Which of 13 crystals that contain silver reaches a Debye temperature of 279.08 K, within 7.00 K? We answer by computing candidates in turn with PET-OMAD-S in UPET 0.3.1.

The table gives the volume per atom of the candidates, taken from earlier calculations.

```
candidate   structure  volume per atom (Å³)
AgW3             P2/m                  15.9
Hf4InAg          C2/m                  20.8
Ta2Al5Ag       P4/mmm                  16.0
AlAgPtRu        F-43m                  14.6
AlCuAg           C2/m                  14.3
Li3AgCl4        Pm-3m                  18.0
In3Ag3SnSb         Pm                  22.8
Cu2AgSn        P2_1/m                  15.3
MgZnAg6        P4/mmm                  16.4
Y3ZnAg2         P-3m1                  22.6
SrAg4SbAs         R3m                  21.2
Zr4AgAu        P4/mmm                  20.5
In2CoAg3O6       C2/m                  13.2
```

Earlier results for crystals that contain silver show that a larger volume per atom mostly goes with a lower Debye temperature. This trend guides the choice of candidates.

1. We compute MgZnAg6 first and obtain 264.44 K.
2. Since the value is below the target, we try AgW3, with a smaller volume per atom of 15.9 Å³. This gives 283.06 K.

With this result inside the tolerance, the search identifies this crystal and stops.